**Which biaxial strain in the (001) plane gives AgMo (Cmmm) the in-plane stress we want**

The question here is at which biaxial strain in the (001) plane the in-plane stress of AgMo (Cmmm) reaches −2.981 GPa, within 0.600 GPa. We answer it with LDA calculations in VASP. Runs can only be done at the following settings: -1.6, -0.8, +0.8 and +1.6 %.

Starting at −1.6 %, we get −7.143 GPa. We know that more stretching needs more tensile stress. With the current value too low, that points toward −0.8 %, which comes out at −3.348 GPa. That lands within the tolerance, so we are done after two runs.